We search for the strain along [110] under uniaxial stress that sets the volume per atom of Ir (fcc) to 14.36 Å³ within 0.01 Å³. Each run uses PET-MAD-S 1.6 in UPET 0.3.1. Calculations are available only at -0.8, 0, +0.8 and +1.6 %.

The initial setting is 0 %. It yields 14.30 Å³. The current result is too low. It is known that stretching a crystal usually gives it more volume. This points to +0.8 %, which yields 14.36 Å³. The search is complete after two runs, as this result lies within the tolerance.